Screening bismuth-doped crystals for a chosen maximum gap near the Fermi level

The task: among 13 bismuth-doped crystals, find one with a maximum gap near the Fermi level of 0.40 eV, give or take 0.07 eV. Each candidate is calculated separately with r2SCAN+rVV10, using the unnamed plane-wave code. The table below lists the distance to the site's neighbours of each candidate, known from earlier calculations.

\begin{tabular}{lrrr}
\hline
candidate & crystal structure & defect & mean distance to neighbours (Å) \\
\hline
Ga2SnI6 & R3 & Bi-doped, cell of 36 atoms & 3.2738 \\
SnPb5Te4S2 & Pm & Bi-doped, cell of 24 atoms & 3.0764 \\
WMoSe2S2 & P-6m2 & Bi-doped, cell of 24 atoms & 2.8502 \\
Sr2SnO4 & Cmce & Bi-doped, cell of 28 atoms & 2.1882 \\
LaAlO3 & R-3c & Bi-doped, cell of 40 atoms & 2.2205 \\
SnSb2Te4 & R-3m & Bi-doped, cell of 28 atoms & 3.1528 \\
Ge2Sb4Te7Se & Cm & Bi-doped, cell of 28 atoms & 3.0989 \\
CaTiGeO5 & C2/c & Bi-doped, cell of 32 atoms & 2.0887 \\
GeSe2 & I-42d & Bi-doped, cell of 48 atoms & 2.7176 \\
Mg3Zn2O5 & I4/mmm & Bi-doped, cell of 50 atoms & 2.3086 \\
WMoTe4 & P-6m2 & Bi-doped, cell of 24 atoms & 2.8613 \\
SnPbTe2 & R-3m & Bi-doped, cell of 28 atoms & 3.1623 \\
ZnO & wurtzite & Bi-doped, cell of 48 atoms & 2.2289 \\
\hline
\end{tabular}

This trend holds for bismuth-doped crystals in earlier results: a larger distance to the site's neighbours mostly comes with a smaller maximum gap near the Fermi level. It helps us decide which candidate to try. As a first try we take Bi-doped WMoSe2S2. The calculated maximum gap near the Fermi level is 0.96 eV. Too high a result points to a larger distance to the site's neighbours, and Bi-doped Ge2Sb4Te7Se, at 3.0989 Å, is calculated next, yielding 0.32 eV. Using a linear estimate through the last two points, we aim for a distance to the site's neighbours of about 3.0678 Å. That leads us to Bi-doped SnPb5Te4S2, with 3.0764 Å, and the result is 0.38 eV. That matches the target of 0.40 eV, so the search ends with this crystal.